**Finding the pressure that gives TiMoN2 (P6_3/mmc) a target change in volume per atom**

At which pressure does the change in volume per atom of TiMoN2 (P6_3/mmc) reach -2.4 %, within 0.2 %? We answer this with r2SCAN calculations in the unnamed plane-wave code. Only the settings 4, 8, 12 and 16 GPa can be used.

The search begins at 16 GPa, which gives -4.4 %. The search started at an end of the range. That result is too low. The remaining settings all lie on one side. We run 12 GPa next and obtain -3.4 %.

A straight line through the last two runs reaches the target at about 8.0 GPa. The nearest available setting is 8 GPa. It gives -2.3 %. This is within the tolerance, so the search ends.